# A set effective electron mass sought among crystals of space group Pmm2

Goal: among 15 crystals of space group Pmm2, a crystal with an effective electron mass of 0.40 mₑ (within 0.02 mₑ). Each candidate was run singly with PBE in VASP. Values of band gap from earlier calculations, one per candidate:

```
candidate     band gap (eV)
YAl3Ga2N6               0.4
Al2In2SbAsP2            0.5
Y2Sc3AlIn2N8            0.9
YSc3In2N6               1.1
Al2SbAs                 0.6
BaHf2PbO6               3.5
Al4As3P                 1.3
LiHf2AlO6               2.2
CsLaTeSe                1.8
BaZr2PbO6               3.3
KLuZr2O6                3.6
KScSn2O6                1.4
BaTiH2Se2               0.7
Ta3NbO10                1.8
Sc2AlGaIn2N6            1.4
```

Guide for the choice: in earlier results for crystals of space group Pmm2, those with a larger band gap mostly also had a larger effective electron mass.

1. Run 1 was on Ta3NbO10. The effective electron mass came to 0.59 mₑ.
2. Above target, so the search went to Y2Sc3AlIn2N8, whose band gap of 0.9 eV is smaller. Result: 0.34 mₑ.
3. A straight line through the last two results put the target at a band gap of about 1.1 eV. Of those left, YSc3In2N6 came nearest (1.1 eV) and gave 0.39 mₑ.

Its result lay within the tolerance, so this was the crystal looked for. The search ended after three runs.